## Density of Si3Ge (C2/m) versus pressure: search for a target value

The aim is to find the pressure at which the density of Si3Ge (C2/m) reaches 3.25 g/cm³, within 0.01 g/cm³. Calculations with Tersoff in LAMMPS 22 Jul 2025 are used. Runs can be made at 0, 1, 2, 3 and 4 GPa and at no other settings.

The run at 0 GPa comes first and gives 3.16 g/cm³. The value so far is too low. Since pressure raises the density, the next setting is 2 GPa, which gives 3.22 g/cm³. By linear estimate from the last two runs, the target lies at about 3.0 GPa. The run at 3 GPa, the nearest setting available, gives 3.25 g/cm³. With the target of 3.25 g/cm³ met within tolerance, no further run is needed. The search took three runs.